Calculations with PBE in VASP 6.6.1, done for one candidate at a time, are used to find which of 10 crystals that contain sulfur has an electronic permittivity of 6.95, within 0.20. The table below lists the minimum direct gap of each candidate, taken from earlier calculations.

| candidate | structure | minimum direct gap (eV) |
|---|---|---|
| SrLi4S2Br2 | P4/mmm | 2.659 |
| MgAl2S4 | spinel | 2.567 |
| LiAgSO4 | P6_3 | 2.795 |
| MgS | zinc blende | 3.378 |
| SO3 | R-3c | 1.558 |
| Li2S | antifluorite | 4.231 |
| Ti4SN4O | Cm | 2.010 |
| CaSO4 | F-43m | 4.966 |
| Na2S | antifluorite | 2.457 |
| MgCdS2 | R-3m | 1.547 |

Since earlier results for crystals that contain sulfur show a lower electronic permittivity mostly where the minimum direct gap is larger, the candidates are chosen with this in mind. Starting with CaSO4, the calculation gives 1.83. For Ti4SN4O, chosen for its smaller minimum direct gap of 2.010 eV after a result that was too low, the calculation gives 6.92. That is close enough to 6.95, so the search stops after two runs.